The aim is to find the biaxial strain in the (10-10) plane that gives Mg2Zn2SeS3 (P3m1) a band gap of 1.62 eV, to within 0.02 eV. We run calculations with PBEsol in VASP to find it. Only the following settings are possible for the runs: 0, +0.8, +1.6 and +2.4 %.

The first run is at 0 %. It gives 1.95 eV. The search started at one end of the range, and the result was too high. That leaves only the settings on one side. I chose +0.8 % for the next run. The result was 1.85 eV.

The last two runs give a linear estimate of about +2.64 %. The nearest available setting is +2.4 %. It gives 1.63 eV. This result is within the tolerance. The search took three runs in total.

The next table shows every run in the order it was done.

```
strain (%)  band gap (eV)
0                    1.95
0.8                  1.85
2.4                  1.63
```